GaN (wurtzite): share of Ga replaced by Re required for a given maximum gap near the Fermi level

Calculations with PBEsol in VASP 6.6.1 are used to find the share of Ga replaced by Re at which the maximum gap near the Fermi level of GaN (wurtzite) equals 2.063 eV to within 0.009 eV. The search is confined to 0, 2.78, 4.17 and 6.25 %, since runs are possible at these settings only.

A first run at 0 % gives a value of 1.894 eV. With 4.17 %, the next run gives 2.001 eV. This follows from the first run, which used the outermost setting and returned a value that was too low, so only one side of the range was left to search. By a linear estimate the target lies at about 6.6 %. The nearest setting, 6.25 %, is run next and gives 2.064 eV. The search ends here, since the result is close enough to the target. Total: three runs.